Which biaxial strain in the (001) plane gives GaAs (zinc blende) a strain normal to the plane of 0.81 %, within 0.20 %? To find out, we ran PBE calculations in VASP at several settings. Only the settings -2, -1, +1 and +2 % were available for the runs.

The initial setting is -2 %, and it gives 1.66 %. Because a crystal that is stretched in a plane usually gets thinner across it, a result that is too high tells us which side of the range to try next. We therefore choose +1 % and obtain -0.83 %.

From a straight line through the latest two values, the target falls at roughly -1.0 %. Running the nearest setting, -1 %, gives 0.83 %. Since this matches the target of 0.81 % within the tolerance, no further runs are needed.